Finding the biaxial strain in the (001) plane at which Na2CoSnO4 (C2/m) reaches a set mean nearest-neighbour distance

For Na2CoSnO4 (C2/m), the mean nearest-neighbour distance depends on the biaxial strain in the (001) plane. Runs with r2SCAN in the unnamed code find the biaxial strain in the (001) plane that gives 2.1513 Å, within 0.0009 Å. Only the settings -2, -1, 0, +1 and +2 % can be computed.

The search starts at +2 %. The result is 2.1601 Å. Result so far: too high. From physics, stretching a crystal usually moves its atoms apart. The search therefore continues with +1 %, which gives 2.1586 Å. The value moved toward the target but did not reach it. So the run at 0 % goes further. It gives 2.1568 Å. Drawing a straight line through the last two results points to about -3.1 %. The next run is at -2 %, the nearest possible. It gives 2.1430 Å. The last two runs define a straight line. It meets the target near -0.8 %. The closest setting is -1 %, which gives 2.1517 Å. This lies within the tolerance. The search is complete after five runs.

The table lists all runs in the order in which they were made.

| strain (%) | mean nearest-neighbour distance (Å) |
|---|---|
| 2 | 2.1601 |
| 1 | 2.1586 |
| 0 | 2.1568 |
| -2 | 2.1430 |
| -1 | 2.1517 |